This search fixes the share of Ge replaced by Si for which VMoGe4 (Cmme) reaches a lattice parameter b of 8.13 Å, give or take 0.02 Å. Calculations: PET-OMat-S, UPET. We can run the calculations only at 0, 25, 50, 87.5 and 100 %.

At 100 % the calculation returns 7.84 Å. The first run sits at an end of the available settings and comes out too low. That leaves settings on one side only. Next is 87.5 %, which gives 7.89 Å.

Drawing a straight line through the last two points puts the target near 27 %. At 25 %, the nearest option, we obtain 8.19 Å. Since the results at 25 % and 87.5 % bracket the target, we try 50 %, which lies in between, and get 8.09 Å. The search ends here without a setting that fits. Results for 25 % and 50 % lie on either side of 8.13 Å, and neither is close enough. Of the two, 50 % is closest, giving 8.09 Å. Interpolating linearly between them gives about 40 %.

Here are the runs from this entry, in the order they ran.

```
share replaced (%)  b (Å)
100                  7.84
87.5                 7.89
25                   8.19
50                   8.09
```